We search 10 mercury-doped crystals for a change in volume per atom of 1.2 %, allowing a deviation of 0.2 %. The calculations, one candidate at a time, use PET-OMat-S in UPET 0.3.1.

The following table shows the distance to the site's neighbours for each candidate, as obtained in earlier calculations.

```
candidate,crystal structure,defect,mean distance to neighbours (Å)
InGaZnO4,R3m,"Hg-doped, cell of 28 atoms",2.18
AlGaIn2Sb4,R3m,"Hg-doped, cell of 32 atoms",2.80
InAg3O2,R-3m,"Hg-doped, cell of 24 atoms",2.76
VAlO4,I-4m2,"Hg-doped, cell of 30 atoms",2.39
AlSb,zinc blende,"Hg-doped, cell of 54 atoms",2.79
TiZnCdSe4,I-4,"Hg-doped, −3% biaxial strain in the (001) plane, cell of 35 atoms",2.69
AlGa2As3,P3m1,"Hg-doped, cell of 36 atoms",2.63
AlGaCu2O4,P-3m1,"Hg-doped, cell of 32 atoms",2.14
MgAl2O4,R3m,"Hg-doped, cell of 28 atoms",2.18
AuPt,WC type,"Hg-doped, cell of 36 atoms",2.89
```

Since earlier results for mercury-doped crystals show that those with a larger distance to the site's neighbours mostly have a smaller change in volume per atom, we let the distance to the site's neighbours guide our choice.

The first candidate is Hg-doped AlSb, and the calculation gives 0.7 %.

Since we are below the target, the next candidate should have a smaller distance to the site's neighbours. We choose Hg-doped InAg3O2, whose distance to the site's neighbours is 2.76 Å, and get 0.0 %.

The result for Hg-doped InAg3O2 moved away from the target, against the rule of thumb, so the distance to the site's neighbours is not all that counts. We continue the search. Because the value is below the target, we look for a smaller distance to the site's neighbours and take Hg-doped TiZnCdSe4 (2.69 Å). Its result is 0.0 %.

The result lies below the target. Following the rule of thumb, we pick a crystal whose distance to the site's neighbours is smaller, namely Hg-doped AlGa2As3 (2.63 Å), and obtain 1.2 %.

This crystal is therefore the one we were looking for, and the search ends here.